### Pressure and the change in volume per atom of TiSi2GeO8 (P3m1)

For TiSi2GeO8 (P3m1), the question was at which pressure its change in volume per atom would equal -4.98 %, within 0.60 %. It was answered with PET-OMAD-S calculations run in UPET. No runs were possible at settings other than 5, 10, 15 and 20 GPa.

The first run, at 10 GPa, gave -6.99 %.

The result lay below the target, and a second point was needed to find the direction. At 20 GPa the value was -12.17 %.

The straight line through the two latest points met the target at about 6.1 GPa. At 5 GPa, the nearest available setting, the result was -3.80 %.

The search closed with no setting inside the tolerance. The results for 5 GPa and 10 GPa, two neighbouring settings, lay on either side of -4.98 %. Of these, 5 GPa was closer, giving -3.80 %. A linear estimate put the target at roughly 6.8 GPa.